Which of 14 films with (11-20) faces has an ionisation energy of 5.49 eV, within 0.08 eV? To find out, we calculate the ionisation energy for one candidate after another with HSEsol in the unnamed code. Structure relaxation was done separately with PBEsol before the calculations shown here.

From previous calculations we already know the band gap of each candidate. These values are listed here.

| candidate | crystal structure | film | band gap (eV) |
|---|---|---|---|
| Y3AlN4(11-20) | R-3m | 6.7 Å | 1.860 |
| MgZn3O4(11-20) | R3m | 4.8 Å | 3.396 |
| Al2TeC(11-20) | R3m | 5.4 Å | 0.767 |
| GaAlP2(11-20) | R3m | 7.7 Å | 1.914 |
| Zn3Hg2S5(11-20) | R3m | 7.8 Å | 2.404 |
| Pb5TeSeS3(11-20) | R3m | 6.4 Å | 0.964 |
| Mg2Zn2CdS5(11-20) | R3m | 7.9 Å | 3.523 |
| Ga4Sb2AsP(11-20) | – | 8 Å, P at the surface | 1.353 |
| Ga4Sb2AsN(11-20) | – | 8 Å, N at the surface | 0.647 |
| Al3InSb3As(11-20) | R3m | 13.0 Å | 0.777 |
| In2TlP3(11-20) | P3m1 | 6.3 Å | 1.136 |
| InAgO2(11-20) | R-3m | 6.6 Å | 1.745 |
| Al4SbAsP2(11-20) | R3m | 10.0 Å | 0.890 |
| Mg3ZnO4(11-20) | R-3m | 7.5 Å | 2.820 |

Among films with (11-20) faces, a larger band gap has mostly gone together with a higher ionisation energy in earlier results. We use this to choose the next candidate.

1. A first calculation for Al3InSb3As(11-20) gives an ionisation energy of 5.08 eV.
2. Because the result is too low, we choose In2TlP3(11-20) next, whose band gap of 1.136 eV is larger. Its value is 5.52 eV.

With this result the search is complete, as this crystal is the one we set out to find.